### Tuning the maximum zone-centre vibration frequency of SiS2 (CdI2 type) by share of S replaced by Se

The question here is the share of S replaced by Se at which the maximum zone-centre vibration frequency of SiS2 (CdI2 type) comes to 583.6 cm⁻¹, within 5.0 cm⁻¹. It is answered by calculations with HSE06+D3 in VASP 6.6.1. Calculations can be done at 0, 25, 50, 87.5 and 100 % and at no other setting.

Starting at 50 %, the result is 544.2 cm⁻¹. With the value too low and the direction unknown after one run, the next run is at 87.5 %. It yields 502.8 cm⁻¹.

The last two runs, joined by a straight line, point to about 14 %. At 25 %, the nearest setting available, the result is 570.3 cm⁻¹. The last step went the right way but not far enough, so the next run is at 0 %, further on. It gives 595.6 cm⁻¹. The neighbouring settings 0 % and 25 % give results on either side of 583.6 cm⁻¹, but neither lies within the tolerance. The closer of the two is 0 %, with 595.6 cm⁻¹. A straight line between the two results reaches 583.6 cm⁻¹ at about 12 %.